# Searching crystals of three elements for a wanted minimum direct gap

Which of 12 crystals of three elements has a minimum direct gap of 2.0 eV, within 0.1 eV? The minimum direct gap is calculated with SCAN in VASP 6.6.1, one candidate at a time. Before these calculations, the structures had been relaxed with another method, PBEsol.

The mean atomic mass of each candidate is already known and is listed below:

```json
[
  {"candidate": "Al2AsP (Cm)", "mean atomic mass (u)": 40.0},
  {"candidate": "Si5GeN8 (Pm)", "mean atomic mass (u)": 23.2},
  {"candidate": "Ge2SnO6 (C222)", "mean atomic mass (u)": 40.0},
  {"candidate": "ZnCd3Se4 (P3m1)", "mean atomic mass (u)": 89.8},
  {"candidate": "InAlN2 (Cm)", "mean atomic mass (u)": 42.5},
  {"candidate": "ZnGa2S4 (I-4)", "mean atomic mass (u)": 47.6},
  {"candidate": "W3MoO12 (Pmm2)", "mean atomic mass (u)": 52.5},
  {"candidate": "LaYTe3 (P3m1)", "mean atomic mass (u)": 122.1},
  {"candidate": "ZrGeO4 (I4_1/a)", "mean atomic mass (u)": 38.0},
  {"candidate": "CsPbBr3 (Pnma)", "mean atomic mass (u)": 116.0},
  {"candidate": "Hf2GeN4 (Pm)", "mean atomic mass (u)": 69.4},
  {"candidate": "Si2GeN4 (Cc)", "mean atomic mass (u)": 26.4}
]
```

Among crystals of three elements, earlier results show that a higher mean atomic mass mostly goes with a smaller minimum direct gap. We use this to choose the next candidate.

First, InAlN2 is calculated, giving 1.6 eV. The result is too low, so the search moves to a lower mean atomic mass. For ZrGeO4, with 38.0 u, the value is 4.6 eV. Since the result is too high, we pick a crystal with a higher mean atomic mass, namely Al2AsP (40.0 u), and get 2.0 eV. That is within the tolerance, so this crystal is the answer, found after three runs.